We are given 13 crystals that contain gallium and wish to find one whose band gap lies within 0.20 eV of 2.29 eV. The band gap is computed for a single candidate at a time, with r2SCAN+rVV10 in VASP.

We begin with the formation energy of each candidate, known from previous calculations and set out below.

| candidate | structure | formation energy (eV/atom) |
|---|---|---|
| Ga2Ge2Se5 | P-3m1 | −0.3620 |
| Ga2NCl | P-6m2 | −0.4158 |
| Ga2Sn2Te5 | P-3m1 | −0.2254 |
| Ga4As3P | Pc | −0.4496 |
| GaBP2 | P-6m2 | 0.4035 |
| GaInSbAs | Cm | −0.2334 |
| MnGa | P4/mmm | −0.2432 |
| Ga2SbAs | Pmn2_1 | −0.2926 |
| AlGaTeS2 | Imm2 | −0.8933 |
| GaB2N3 | Amm2 | −0.9784 |
| Al2Ga2Sb3P | Cmm2 | −0.2590 |
| GaInSb2 | P3m1 | −0.1639 |
| Na2AlGaS4 | I-4 | −1.3216 |

In earlier results for crystals that contain gallium, those with a higher formation energy have mostly had a smaller band gap, so we choose candidates with this in mind.

1. The first candidate is MnGa, whose band gap comes out at 0.00 eV.
2. Too low, so a lower formation energy is wanted. We take GaB2N3 (−0.9784 eV/atom), which yields 3.76 eV.
3. From a linear estimate, a formation energy of about −0.6910 eV/atom should hit the target. Of the remaining crystals, AlGaTeS2 is closest at −0.8933 eV/atom, and its result is 2.33 eV.

This is the crystal we were looking for, so the search ends here.